Among 10 crystals of space group Cm that contain phosphorus, the aim is one with a shear modulus of 98 GPa, within 3 GPa. Candidates are calculated one after another with PET-MAD-S 1.6 in UPET. The formation energy for each candidate, from earlier calculations:

| candidate | formation energy (eV/atom) |
|---|---|
| In5SbAs3P | -0.33 |
| Al2In6SbAsP6 | -0.40 |
| Al5SbAs3P | -0.54 |
| Ga5SbAs3P | -0.40 |
| In8SbAs6P | -0.35 |
| AlIn2As2P | -0.46 |
| WMoAsP3 | -0.40 |
| Ta2Nb4AsP5 | -1.03 |
| Al2In4SbP5 | -0.38 |
| In5As2P3 | -0.37 |

In earlier results for crystals of space group Cm that contain phosphorus, the shear modulus was mostly lower where the formation energy was higher. I took this as the guide for the search. The first candidate is In8SbAs6P, with a shear modulus of 24 GPa. Since the value is too low, the next choice is Ta2Nb4AsP5, whose formation energy is lower at -1.03 eV/atom. The result is 98 GPa. This crystal is the one being sought, so the search ends after two runs.